## Effect of pressure on the lattice parameter c of Ba2TaBiO6 (P4/mmm)

The pressure at which Ba2TaBiO6 (P4/mmm) attains a lattice parameter c of 8.39 Å, within 0.03 Å, is sought through calculations with TPSS in VASP. The runs are restricted to 0, 4, 8 and 16 GPa.

Initially, at 0 GPa, the value is 8.63 Å. It is known that pressure usually shortens the lattice parameters. As the value obtained so far is too high, 8 GPa is chosen next and yields 8.45 Å. Going further in the same direction, the run at 16 GPa gives 8.31 Å. The target of 8.39 Å falls between the results of the neighbouring settings 8 GPa and 16 GPa, and the search ends without a setting that meets it. Linear interpolation suggests about 11.4 GPa. Of the two, 8 GPa is closer, with 8.45 Å.

All runs are summarized below in the order in which they were carried out.

| pressure (GPa) | c (Å) |
|---|---|
| 0 | 8.63 |
| 8 | 8.45 |
| 16 | 8.31 |